The aim is to find, among 11 films that contain oxygen, a crystal whose electron affinity is 4.0 eV to within 0.1 eV. Candidates are calculated one after another using LDA in VASP 6.6.1. For each candidate, the band gap has already been calculated. These values are as follows.

```
candidate         crystal structure                     film  band gap (eV)
Al2GaInO6(10-10)              P-3m1                    8.2 Å          1.717
GeO2(0001)                   P3_121                    9.4 Å          2.953
LuTaO4(010)                      Pc                   10.1 Å          3.704
Si2N2O(110)                  Cmc2_1                    9.3 Å          3.600
HfSnO4(100)                    Cmmm                   13.4 Å          1.490
LaLuO3(100)                    Pnma                    8.8 Å          3.176
Ga2O3(100)                        –  12 Å, Ga at the surface          2.370
Na2SO4(010)                    Fddd                   11.9 Å          4.567
LiTaO3(11-20)                   R3c                    7.6 Å          3.054
KLiNb2O6(0001)                    –    9 Å, K at the surface          3.231
Sc2TiSiO7(010)                   Cm                    4.3 Å          3.234
```

In earlier results for films that contain oxygen, the band gap and the electron affinity mostly move in opposite directions, so that a larger band gap tends to accompany a smaller electron affinity. This informs the choice of candidate.

The first candidate is Al2GaInO6(10-10), with an electron affinity of 4.6 eV.

The result is too high, so a crystal with a larger band gap is taken next: Ga2O3(100), with a band gap of 2.370 eV. It gives 4.9 eV.

Against expectation, Ga2O3(100) gives a value further from the target. Band gap evidently does not decide the outcome alone, and the search proceeds. Being too high, the last result points to a larger band gap. GeO2(0001), with 2.953 eV, is calculated next and gives 5.4 eV.

The value for GeO2(0001) runs counter to the rule of thumb, moving away from the target. Band gap is therefore not the sole guide, and further candidates are considered. Being too high, the last result points to a larger band gap. LuTaO4(010), with 3.704 eV, is calculated next and gives 4.0 eV.

This is the crystal that was sought, and the search ends here.